### Tuning the density of Si4Ge5Sn (I-4m2) by biaxial strain in the (001) plane

This page records a search for the biaxial strain in the (001) plane that brings the density of Si4Ge5Sn (I-4m2) to 4.29 g/cm³ (tolerance 0.01 g/cm³), using PBE as implemented in CP2K 2026.2. Runs can be carried out at -1.5, 0, +1.5 and +3 % and at no other settings.

The first run, at 0 %, gives 4.20 g/cm³.

So far the value is too low. It is known that stretching a crystal usually lowers its density. The search therefore continues with -1.5 %, and the result is 4.29 g/cm³. The tolerance is satisfied with this run, which concludes the search after two runs.